Which of 12 crystals of three elements has an elastic constant C12 of 209.2 GPa, within 6.0 GPa? The elastic constant C12 is calculated for one candidate at a time, with MACE-MPA-0 in MACE 0.3.16. Earlier calculations give the volume per atom of each candidate. The table lists them.

| candidate | volume per atom (Å³) |
|---|---|
| NbIr2Mo5 (P-4m2) | 15.59 |
| MgNi2Ge (Heusler) | 13.03 |
| NbAl2Ni (I-4m2) | 14.91 |
| Cd2SbI (R-3m) | 31.22 |
| NbMnC2 (P6_3/mmc) | 9.85 |
| Zr5CN4 (I4/m) | 12.37 |
| FeCo6Pt7 (P4/mmm) | 13.61 |
| Cd2AsBr (P3m1) | 28.12 |
| Cu3AgO2 (R-3m) | 14.54 |
| HfIrAs (half-Heusler) | 19.18 |
| Ga3BAs4 (P-43m) | 21.11 |
| ZnNi3Ru2 (P4/mmm) | 12.28 |

We can use a trend here. Earlier results for crystals of three elements show that the elastic constant C12 is mostly lower where the volume per atom is larger. This points to the next candidate.

The first candidate is Cu3AgO2. Its elastic constant C12 comes out at 67.9 GPa.

Too low. We move to a smaller volume per atom and pick NbMnC2 (9.85 Å³). The result is 210.9 GPa.

The result matches 209.2 GPa within the tolerance. The search among the crystals stops here.